## Adjusting share of Y replaced by Lu to bring YCd (CsCl type) to a target density

I search for the share of Y replaced by Lu that gives YCd (CsCl type) a density of 8.52 g/cm³ (tolerance 0.20 g/cm³), calculating with r2SCAN in VASP 6.6.1. The settings available to me are 0, 33.3, 66.7 and 100 %, and no others.

The first setting I try is 100 %. Result: 9.82 g/cm³. The first run already sat at an end of the available settings and gave a value that is too high. Only one direction is left to try. I took 33.3 %, which gives 7.49 g/cm³. Drawing a straight line through the last two results, I expect the target near 63 %. I run the closest setting, 66.7 %, and get 8.63 g/cm³. That is within the tolerance, so I stop here after three runs.